We search among 11 crystals of space group Cmmm for a crystal with a density of states near the Fermi level of 0.426 states/eV per atom, within 0.020 states/eV per atom. We calculate the density of states near the Fermi level for one candidate at a time with PBEsol in GPAW 26.7.0.

Earlier calculations provide the volume per atom of each candidate, listed in the following table.

| candidate | volume per atom (Å³) |
|---|---|
| MnMo | 13.23 |
| Al4CuAg | 17.40 |
| Fe4Co5Ni | 10.94 |
| Ti2AlGa | 15.49 |
| ZrTi2NbSi4 | 15.40 |
| TaMn3Zn4 | 13.45 |
| Fe4Co5Pt | 11.59 |
| YNiPb3 | 25.04 |
| HfMoS4 | 20.06 |
| NbVO4 | 10.81 |
| WMo | 15.52 |

The choice of candidates follows a trend seen in earlier results for crystals of space group Cmmm. In these, a larger volume per atom usually comes with a lower density of states near the Fermi level.

The first candidate is Fe4Co5Ni, whose density of states near the Fermi level comes out at 0.984 states/eV per atom. This is too high, so we turn to a crystal with a larger volume per atom: HfMoS4, with a volume per atom of 20.06 Å³, gives 0.723 states/eV per atom. The value exceeds the target. We therefore choose YNiPb3, whose volume per atom is larger at 25.04 Å³, and obtain 0.422 states/eV per atom. This makes it the crystal sought, and the search stops here.